The task is to find the share of Ga replaced by Al at which ZnGaTlO4 (R3m) has a mean nearest-neighbour distance of 1.980 Å, to within 0.002 Å. The answer is sought through PBE calculations in Quantum ESPRESSO 7.5. The available runs are limited to the settings 0, 33.3, 66.7 and 100 %.

Starting at 66.7 %, one obtains 1.988 Å. The result lies above the target. To learn which way to go, a second calculation is made at 0 %, giving 2.024 Å. The previous step led away from the target. Reversing direction, a run at 100 % yields 1.980 Å. That result lies within the tolerance, and the search is complete.